One of 11 crystals of space group P-3m1 that contain arsenic is to be found whose density is 7.1 g/cm³, to within 0.1 g/cm³. PBEsol calculations in GPAW 26.7.0 treat one candidate at a time.

For all candidates, the mean atomic mass is already available:

| candidate | mean atomic mass (u) |
|---|---|
| As3Se2S | 69.1 |
| VCrAs2 | 63.2 |
| SrMn2As2 | 69.5 |
| GaAlAs2 | 61.6 |
| Al3AsP2 | 36.3 |
| CrFeAs2 | 64.4 |
| BaMg2As2 | 67.2 |
| Bi2AsTe3 | 145.9 |
| SrCd2As2 | 92.5 |
| SrZn2As2 | 73.6 |
| NbMnAs2 | 74.4 |

Guide: among crystals of space group P-3m1 that contain arsenic, earlier results link a higher mean atomic mass with a higher density in most cases.

First candidate: CrFeAs2, with 7.4 g/cm³. Since the value is too high, the next candidate has a lower mean atomic mass: GaAlAs2, with 61.6 u. Result: 5.5 g/cm³. The result is below the target. A higher mean atomic mass is needed, so VCrAs2 (63.2 u) comes next and gives 6.8 g/cm³. After three runs, the search ends without a match. The results so far and the rule that guided the search put the wanted mean atomic mass between 63.2 u and 64.4 u, but no untried candidate falls in that range. The closest result was that of VCrAs2, at 6.8 g/cm³.